I used r2SCAN+rVV10 in VASP to find which of 12 crystals that contain tungsten reaches a formation energy of −1.0632 eV/atom. The tolerance was 0.0400 eV/atom, and each run covered one candidate.

For all candidates, the mean atomic mass is known beforehand:

| candidate | structure | mean atomic mass (u) |
|---|---|---|
| PtWTe2Se2 | Pm | 132 |
| NbW3 | Ama2 | 161 |
| Nb2WMoS8 | Pmm2 | 60 |
| TaWMo2Se8 | P-6m2 | 99 |
| TaW2MoS8 | Pmm2 | 75 |
| NbWS4 | P-6m2 | 67 |
| NbW3Te4Se4 | P3m1 | 123 |
| WPbSe2S2 | P3m1 | 102 |
| VWSe2S2 | P3m1 | 76 |
| WSnS4 | P3m1 | 72 |
| Mn3WO6 | R-3 | 44 |
| ReWSe2S2 | P-6m2 | 99 |

The choice was guided by earlier results for crystals that contain tungsten. In those, a higher mean atomic mass mostly came with a higher formation energy.

I started with PtWTe2Se2, which gives −0.1983 eV/atom.

The result is above the target. I moved to a crystal with a lower mean atomic mass, TaW2MoS8 with 75 u. It comes out at −1.0601 eV/atom.

That matches the target of −1.0632 eV/atom. The search ends with this crystal, after two runs.